This section determines, by calculation with evGW@r2SCAN in VASP 6.6.1, the biaxial strain in the (010) plane that gives Si (C2/m) a band gap of 1.34 eV to within 0.02 eV. The crystal structures had previously been relaxed with HSE06. At settings other than 0, +1.2, +2.4 and +3.6 %, no runs could be done.

A first run is made at +1.2 %. It gives 1.08 eV.

This value is too low. Since a single run does not indicate in which direction to proceed, a second run is made at +3.6 %. It gives 1.34 eV.

This lies within the tolerance, and the search ends after two runs.